The question to be answered is at which pressure the mean nearest-neighbour distance of TiSi4C5 (R3m) reaches 1.910 Å, within 0.001 Å. It is answered by calculations with GFN1-xTB in tblite 0.8.0. The settings at which a calculation may be performed are restricted to 0, 2, 4 and 6 GPa.

First, the calculation is carried out at 0 GPa. The result is 1.923 Å. It is known that pressure usually brings the atoms closer together. With the current value too high, the setting is therefore moved to 2 GPa, and 1.917 Å is obtained. From a linear estimate based on the last two results, the target should be reached near 4.3 GPa. The run is therefore made at 4 GPa, the closest setting available, and 1.911 Å is obtained. The result agrees with the target within the tolerance, so the search is stopped after three runs.